**Finding the biaxial strain in its plane that gives Sb2S3 (single layer) the wanted film height**

This memo tracks a search on Sb2S3 (single layer). The biaxial strain in its plane is varied until the film height is 6.715 Å within 0.010 Å. All runs use PBE in VASP. The run grid is fixed at -1, 0, +1 and +2 %. Points between these settings cannot be run.

Start at +2 %. Result: 6.540 Å. Too low on the first run, which used an end setting. The remaining settings all lie on one side. Next: +1 %. Result: 6.618 Å. By a straight line through the last two results, the target lies at about −0.2 %. Closest setting: 0 %. It gives 6.714 Å. This falls within the tolerance, and the search is done.